Which of 12 films with (100) faces has an electron affinity of 1.876 eV, within 0.050 eV? We calculate the electron affinity for one candidate at a time with PBE in CP2K. All structures had been relaxed beforehand with PBEsol. Known values of the band gap from earlier calculations are given for all candidates in the table below.

| candidate | crystal structure | film | band gap (eV) |
|---|---|---|---|
| ZnPbPF(100) | P4/nmm | 7.9 Å | 1.2 |
| KLaTi2O6(100) | I-42m | 5.5 Å | 3.1 |
| PbO2(100) | Pbcn | 7.6 Å | 0.5 |
| Na3VO4(100) | I-42m | 7.5 Å | 2.0 |
| Al2GaAs2P(100) | Imm2 | 9.9 Å | 0.8 |
| YAgTe2(100) | P-42_1m | 10.4 Å | 0.6 |
| Si5Ge(100) | Imm2 | 7.8 Å, H-capped | 1.2 |
| TiSnO4(100) | I-4m2 | 5.8 Å | 2.1 |
| SnPb4Se5(100) | I4/mmm | 8.6 Å | 0.8 |
| Pb6TeSe2S3(100) | C2/m | 19.2 Å | 0.2 |
| AlGa2In2As5(100) | Imm2 | 8.2 Å | 1.0 |
| ZnGeN2(100) | Pna2_1 | 5.4 Å | 1.6 |

The search is guided by earlier results for films with (100) faces: where the band gap is larger, the electron affinity is mostly smaller.

We start with ZnPbPF(100) and obtain an electron affinity of 3.474 eV.

We need a lower value and therefore a larger band gap. The next candidate, TiSnO4(100) (2.1 eV), yields 4.281 eV.

The rule of thumb fails for TiSnO4(100), whose result moved away from the target. Since the band gap is not the only factor, we keep searching. Since the value is above the target, the next choice is KLaTi2O6(100), whose band gap is larger at 3.1 eV. The result is 1.887 eV.

With this result the target of 1.876 eV is met, and the search among the crystals is complete.